The task is to locate the strain along [001] under uniaxial stress for which the mean nearest-neighbour distance of NiCuSe2S2 (P2/m) equals 2.3116 Å, with a tolerance of 0.0006 Å. All runs use CHGNet 0.3.0 in the chgnet package. Runs can be carried out at 0, +0.5, +1 and +1.5 %, and at no other settings.

The search begins at 0 %, where the result is 2.3049 Å. As the result is too low and stretching a crystal usually moves its atoms apart, the search moves to +0.5 %. That run gives 2.3091 Å. According to a linear estimate from the last two runs, the target lies at about +0.80 %. A run at the nearest available setting, +1 %, gives 2.3119 Å. The result is close enough to the target value of 2.3116 Å, so the search ends after three runs.